To determine the biaxial strain in the (001) plane that gives TiSi2O6 (C222) a volume per atom of 15.829 Å³ (within 0.020 Å³), I performed calculations with PBEsol in VASP 6.6.1. The available data are limited to the settings -1.5, -0.75, 0, +0.75 and +1.5 %.

At 0 %, the starting point, the result is 15.742 Å³.

The value so far is too low. Since stretching a crystal usually gives it more volume, I move to +1.5 %, which gives 15.907 Å³.

Drawing a straight line through the two most recent points, I expect the target at about +0.79 %. The nearest setting I can use is +0.75 %, giving 15.828 Å³.

This lies within the tolerance of the target, so I end the search here, after three runs.